BiSbSe3 (single layer): adjusting biaxial strain in its plane to reach a chosen ionisation energy

This section searches for the biaxial strain in its plane that brings the ionisation energy of BiSbSe3 (single layer) to 5.61 eV, within 0.01 eV. All runs use PBEsol in GPAW 26.7.0. Our runs are limited to the settings 0, +1, +2 and +4 %.

The first run, at +1 %, gives 5.68 eV. We are above the target but cannot yet tell which way to go, so we run at +2 % as well. This gives 5.73 eV.

The last two runs suggest, by a straight line, that the target lies at about -0.4 %. We therefore run at 0 %, the closest available choice, and get 5.62 eV. The result falls within the tolerance, so no further run is needed.